Which of the crystals that contain aluminium has the wanted minimum direct gap

This entry searches 13 crystals that contain aluminium for one with a minimum direct gap of 0.608 eV, allowing 0.100 eV. I calculate candidates in turn with LDA, using GPAW 26.7.0. These calculations start from structures relaxed earlier with PBE. The following table gives the known mean atomic mass for every candidate.

```
candidate,mean atomic mass (u)
Al2GaInSe6 (Cm),71
AlIn3O6 (R3),47
AlGaInN3 (P3m1),42
Al2GaInO6 (Cm),33
AlGaCu2Se4 (I-4),67
Sc2AlN3 (Immm),26
CsAlO2 (Fd-3m),48
AlGa2As2P (P3m1),58
Al3Ga5N8 (Cm),34
Al3InN4 (Pm),31
AlTlSiO4 (P6_3),46
AlGaCu2Te4 (I-4),92
AlGaIn2S6 (R3),52
```

Among crystals that contain aluminium, the mean atomic mass and the minimum direct gap have mostly moved in opposite directions in earlier results: where the mean atomic mass is higher, the minimum direct gap is usually smaller. The search uses this as a guide.

Starting with Al2GaInO6, the minimum direct gap is 2.668 eV.

Above target. The next choice is AlGa2As2P, with a higher mean atomic mass of 58 u, giving 0.634 eV.

The search is complete after two runs, since this crystal is the one that was looked for.